The task is to find, among 9 crystals that contain oxygen, a crystal with a band gap of 2.902 eV, give or take 0.200 eV. Calculations with r2SCAN, carried out in VASP, are made for one candidate after another. Before these calculations, the crystal structures had been relaxed with a different method, namely PBE. The following table gives the known mean atomic mass of each candidate.

\begin{tabular}{lrr}
\hline
candidate & structure & mean atomic mass (u) \\
\hline
SiCO4 & P-6m2 & 17.35 \\
Sc2TaNbO8 & Pmmm & 40.98 \\
NbFePb2O6 & P4/mmm & 65.91 \\
HfSiGeSnO8 & Cm & 43.83 \\
Ba2CaOsO6 & Fm-3m & 60.10 \\
SiGe2SnO8 & P3 & 35.00 \\
LuScSiGeO7 & P1 & 39.33 \\
NiAu2O4 & I4\_1/a & 73.80 \\
Fe2SnPbO6 & P4/mmm & 53.36 \\
\hline
\end{tabular}

In earlier results for crystals that contain oxygen, a higher mean atomic mass has mostly been accompanied by a smaller band gap. We use this trend to decide which of the candidates to examine. The search begins with NbFePb2O6, which yields 0.000 eV. Being below the target, the result points toward a lower mean atomic mass, so we calculate HfSiGeSnO8 (43.83 u) and find 2.835 eV. This crystal is therefore the one the search was looking for.